### Searching crystals of space group I4/mmm that contain oxygen for a chosen density

The question here is which of 12 crystals of space group I4/mmm that contain oxygen has a density of 4.8 g/cm³, within 0.2 g/cm³. The density is calculated one candidate at a time with PBEsol in the unnamed code.

The table below lists the known mean atomic mass for each of the candidates.

\begin{tabular}{lr}
\hline
candidate & mean atomic mass (u) \\
\hline
Ba2CuTeO6 & 56.18 \\
Y2BiO2 & 83.76 \\
BaO2 & 56.44 \\
Ca4P2O & 34.04 \\
HgO & 108.29 \\
Ca2SiO4 & 24.61 \\
SrO2 & 39.87 \\
Nb5SbO6 & 56.86 \\
Sr3Al2O6 & 37.53 \\
CaO2 & 24.03 \\
Sr2CrO4 & 41.60 \\
Sr2Ti2As2OF2 & 52.76 \\
\hline
\end{tabular}

Previous results for crystals of space group I4/mmm that contain oxygen indicate that the density is mostly higher where the mean atomic mass is higher. This relation guided the search.

The search starts with Sr2Ti2As2OF2, which gives 5.1 g/cm³. The value is too high. The next choice is therefore Sr2CrO4, which has a lower mean atomic mass of 41.60 u, and its result is 5.5 g/cm³. Here the rule of thumb fails, because the result for Sr2CrO4 moved away from the target. The mean atomic mass alone does not decide the outcome, so the search continues. Since the result is above the target, a crystal with a lower mean atomic mass is chosen next. This is Ca4P2O, whose mean atomic mass is 34.04 u, and it gives 2.7 g/cm³. A straight line through the two latest results points to a mean atomic mass near 39.71 u. The remaining candidate closest to this is SrO2 (39.87 u). The calculation yields 4.9 g/cm³. This is within the tolerance of the target, so this crystal is the one that was looked for.